Searching among films that contain scandium for a chosen minimum direct gap

The search covers 13 films that contain scandium. The target is a minimum direct gap of 1.01 eV with a tolerance of 0.20 eV, and each candidate is calculated singly with PBEsol in Quantum ESPRESSO. Earlier calculations give the mean nearest-neighbour distance of each candidate. The values are listed below.

| candidate | crystal structure | film | mean nearest-neighbour distance (Å) |
|---|---|---|---|
| LaYSc2O6(010) | Cm | 5.2 Å | 2.030 |
| Sc2GeTe2Se2(100) | Imm2 | 5.6 Å | 2.607 |
| Sc2O3(0001) | R-3c | 7.1 Å | 2.021 |
| ScInN2(010) | Pna2_1 | 3.5 Å | 2.004 |
| ScIn3N4(10-10) | – | 12 Å, Sc at the surface | 2.079 |
| ScPO4(110) | I4_1/amd | 9.3 Å | 1.644 |
| ScAuO2(10-10) | P6_3/mmc | 5.6 Å | 2.009 |
| Sc2CuGeN4(11-20) | P-6m2 | 6.8 Å | 1.903 |
| Y2ScAlO6(11-20) | – | 8 Å, O at the surface | 1.965 |
| Sc2AlGaN4(110) | P4/mmm | 4.3 Å | 2.045 |
| ScAlGaN3(110) | I4mm | 6.5 Å | 2.029 |
| Sc2HfGeO7(010) | Cm | 4.4 Å | 1.868 |
| Sc2GeTe4(100) | I-4m2 | 11.7 Å | 2.779 |

Among films that contain scandium, a larger mean nearest-neighbour distance mostly goes with a smaller value of the minimum direct gap, according to earlier results. The search uses this relation. Y2ScAlO6(11-20) is calculated first. The result is 3.75 eV. The target lies below this value. The next crystal should have a larger mean nearest-neighbour distance, and Sc2GeTe2Se2(100), at 2.607 Å, is chosen. Its result is 1.09 eV. This crystal meets the target of 1.01 eV within the tolerance. Two runs were needed in total.